## Finding the biaxial strain in the (100) plane for a set longitudinal speed of sound in Al2GaBN4 (I-42m)

This entry finds the biaxial strain in the (100) plane at which the longitudinal speed of sound of Al2GaBN4 (I-42m) reaches 9.908 km/s, within 0.010 km/s. Calculations with PBEsol in Quantum ESPRESSO 7.5 supply each value. Runs are possible at -0.8, 0, +0.8 and +1.6 % only.

Starting at 0 %, the calculation gives 10.041 km/s.
That exceeds the target. To learn which way to go, a second run at +0.8 % follows and returns 9.976 km/s.
A linear estimate from the last two runs puts the target near +1.64 %. The run at +1.6 %, the closest setting available, gives 9.903 km/s.
This result is close enough to 9.908 km/s, and the search ends after three runs.